### Density of states near the Fermi level of AlAs (NiAs type) as a function of share of As replaced by Sb

Goal: find the share of As replaced by Sb at which the density of states near the Fermi level of AlAs (NiAs type) reaches 0.375 states/eV per atom, within 0.004 states/eV per atom. Calculations with PBEsol in VASP 6.6.1 are used to answer this. We can run at 33.3, 66.7, 83.3 and 100 %, with nothing in between.

Starting point 100 % yields 0.392 states/eV per atom. With the starting run at the edge of the range and its value too high, all remaining candidates lie on one side. Result for 66.7 %: 0.334 states/eV per atom. A straight line through the last two runs reaches the target near 90 %. The nearest available setting is 83.3 %, which gives 0.376 states/eV per atom. Close enough to 0.375 states/eV per atom. Done after three runs.